Here the question is which crystal among 13 films that contain phosphorus reaches an ionisation energy of 9.0 eV, within 0.1 eV. We calculate the ionisation energy candidate by candidate with r2SCAN in VASP. All calculations start from structures that were relaxed with PBEsol in a previous step.

Before starting, we gather the band gap of each candidate from earlier calculations in the following table.

| candidate | crystal structure | film | band gap (eV) |
|---|---|---|---|
| GaSbP6(11-20) | R3m | 7.3 Å | 0.661 |
| Al4AsP3(11-20) | R3m | 9.8 Å | 1.189 |
| Ga2AsP(010) | Cm | 11.7 Å | 1.541 |
| Al4GaP5(11-20) | R3m | 7.7 Å | 1.638 |
| Ga2PN(11-20) | P3m1 | 5.3 Å | 1.355 |
| AlPS4(100) | I-4 | 11.1 Å | 2.281 |
| B4PN3(11-20) | P3m1 | 4.0 Å | 0.529 |
| GaPO4(100) | I-4 | 7.4 Å | 3.765 |
| Al4SbAs2P(11-20) | R3m | 10.2 Å | 0.668 |
| In2PN(11-20) | R3m | 5.7 Å | 0.639 |
| InP(110) | – | 8 Å, P at the surface | 1.609 |
| Ga2In3AsP4(010) | Imm2 | 8.1 Å | 1.237 |
| AlGa4P5(100) | I-4m2 | 3.9 Å | 2.197 |

The choice of candidates is guided by earlier results for films that contain phosphorus, in which a larger band gap mostly comes with a higher ionisation energy.

The first candidate is B4PN3(11-20), and the calculation gives 5.2 eV. Since we are below the target, the next candidate should have a larger band gap. We choose GaPO4(100), whose band gap is 3.765 eV, and get 9.0 eV. This matches the target of 9.0 eV, so the search stops after two runs.